## Picking one of the crystals that contain rhodium by its longitudinal speed of sound

Which of these 12 crystals that contain rhodium has a longitudinal speed of sound of 5.65 km/s, within 0.04 km/s? To answer that, the candidates were calculated one at a time with SevenNet-l3i5 in SevenNet. The table below lists the volume per atom for each candidate, as known from earlier calculations.

| candidate | volume per atom (Å³) |
|---|---|
| Al3Ni2Rh (P-3m1) | 12.657 |
| Na2LiRh3O6 (C2/m) | 10.863 |
| Al6NiRh3IrRu (Fmmm) | 13.374 |
| V3Rh5 (Amm2) | 13.872 |
| RhRu11 (Pmm2) | 13.934 |
| FeRhGe (P-62m) | 14.454 |
| CoAu2Rh (C2/m) | 15.572 |
| Rh3Si2Se2 (R-3m) | 15.463 |
| CrPd3Rh5 (Imm2) | 14.490 |
| Al3NiRhRu (P4mm) | 13.201 |
| Co2Rh3Ru (C2/m) | 13.182 |
| CoRhIr2 (C2/m) | 13.681 |

Earlier results for crystals that contain rhodium show that those with a larger volume per atom mostly have a lower longitudinal speed of sound. That gives a sensible way to choose which candidate to try.

I started with Al3NiRhRu, which gives 6.14 km/s. Too high, so the next choice is a crystal whose volume per atom is larger. That is FeRhGe, at 14.454 Å³, and it comes out at 5.10 km/s. A straight line through the last two results puts the target at a volume per atom of about 13.791 Å³. Of the crystals left, V3Rh5 comes nearest (13.872 Å³), and it gives 5.26 km/s. The value is too low. Going to a smaller volume per atom leads to Al6NiRh3IrRu at 13.374 Å³, which gives 5.64 km/s. That is close enough to 5.65 km/s, so the search stops with this crystal.